The minimum direct gap of GaInSe2 (single layer) as a function of strain along a shortest lattice vector under uniaxial stress

For GaInSe2 (single layer), the task is to locate the strain along a shortest lattice vector under uniaxial stress that gives a minimum direct gap of 2.45 eV, with a tolerance of 0.03 eV. The runs are done with HSE06@PBE in GPAW 26.7.0. Before these calculations, the structures were relaxed with a different method, PBEsol. The calculations can only be run at the following settings: 0, +0.8, +1.6 and +3.2 %.

At +3.2 %, the starting point, the result is 2.37 eV. Since the first run, made at the end of the range, gave a value that was too low, every setting that could raise it lies on the same side. We take +1.6 % next and find 2.50 eV. Since +1.6 % and +3.2 % are adjacent settings and the target of 2.45 eV lies between their results, the search cannot be refined any further. Neither result is within the tolerance. We report +1.6 % as the closer one, with 2.50 eV. Drawing a straight line between the two results, the target would be reached at about +2.22 %.